Which pressure gives Ag (fcc) a volume per atom of 16.256 Å³ within 0.030 Å³? Calculations with PBEsol in the unnamed plane-wave code answer this. Runs are restricted to 0, 1.5, 3 and 4.5 GPa, with no intermediate settings possible.

Starting from 0 GPa gives 16.639 Å³.

The value so far is too high. Since pressure lowers the volume per atom, the next run uses 3 GPa, which gives 16.251 Å³.

The tolerance is met, and the search concludes.